Setting the mean nearest-neighbour distance of La3Si2 (P4/mbm) by adjustment of the biaxial strain in the (110) plane

The question is at which biaxial strain in the (110) plane the mean nearest-neighbour distance of La3Si2 (P4/mbm) reaches 2.8954 Å, to within 0.0008 Å. Calculations with SevenNet 0.13.0 at the SevenNet-0 level are used to answer it. Calculations are, however, available only at -1.5, -1, -0.5 and 0 %, so the answer must be drawn from these settings alone.

We begin at -0.5 %, which gives 2.9006 Å.

It is known that stretching a crystal usually moves its atoms apart. As the result obtained so far is too high, the search moves accordingly to -1.5 %, where the value is 2.8930 Å.

A linear estimate from the last two points places the target near -1.18 %, so the next run is at -1 %, the closest setting available. It gives 2.8968 Å.

The available settings do not permit the target to be met. The results for -1.5 % and -1 %, which are neighbours, lie on either side of 2.8954 Å, yet each misses it by more than the tolerance. -1 % gives the closest value, 2.8968 Å. A straight line between the two results crosses the target at around -1.18 %.